Among 11 crystals of four elements, one is sought whose density is 7.309 g/cm³, within 0.100 g/cm³. Each candidate is calculated in turn, using rev-vdW-DF2 in VASP 6.6.1. The table lists each candidate with its mean atomic mass, which is already known.

| candidate | mean atomic mass (u) |
|---|---|
| Cr4S3I4O (Pmm2) | 69 |
| Nb2WMoSe8 (Imm2) | 91 |
| Ta2WMoSe8 (Imm2) | 106 |
| TaNbTe2Se2 (P3m1) | 114 |
| TaMoTe2Se2 (P3m1) | 115 |
| CaSnI2F2 (P4mm) | 75 |
| ReMo3Te4S4 (Pm) | 93 |
| Zr4Te6SeS (P3m1) | 103 |
| PtSnSe2S2 (P2_1/m) | 89 |
| Na2CdCl2F2 (P4/mmm) | 38 |
| TaMoTe3Se (P-3m1) | 123 |

For crystals of four elements, a higher mean atomic mass mostly goes with a higher density. The search uses this as a guide.

The search starts with CaSnI2F2. It gives 5.028 g/cm³.

The value is too low. So the search moves to a higher mean atomic mass. The next candidate is Ta2WMoSe8 (106 u), which gives 8.264 g/cm³.

A straight line through the last two results puts the target at a mean atomic mass of about 97 u. Of the candidates left, ReMo3Te4S4 comes nearest, at 93 u. It gives 7.254 g/cm³.

So this crystal meets the target of 7.309 g/cm³. The search stops.